Locating the pressure at which Zn4AgPd3 (R-3m) attains a given lattice parameter a

Calculations with PBEsol in VASP are used to locate the pressure at which the lattice parameter a of Zn4AgPd3 (R-3m) reaches 5.610 Å to within 0.005 Å. Runs are limited to 0, 2, 4 and 6 GPa, and no intermediate settings are available.

The first run, at 0 GPa, gives 5.684 Å. Physically, pressure usually shortens the lattice parameters. As the value so far is too high, the next run was made with 4 GPa, which yields 5.622 Å. The change was in the right direction but too small, so we move further to 6 GPa and obtain 5.595 Å. The settings 4 GPa and 6 GPa are neighbours, and their results bracket the target of 5.610 Å. Neither result is within the tolerance, so no setting satisfies the search. The best available is 4 GPa, which gives 5.622 Å, while a linear estimate places the target at about 4.9 GPa.

For reference, every run discussed so far is summarised below, in the order in which it was made.

| pressure (GPa) | a (Å) |
|---|---|
| 0 | 5.684 |
| 4 | 5.622 |
| 6 | 5.595 |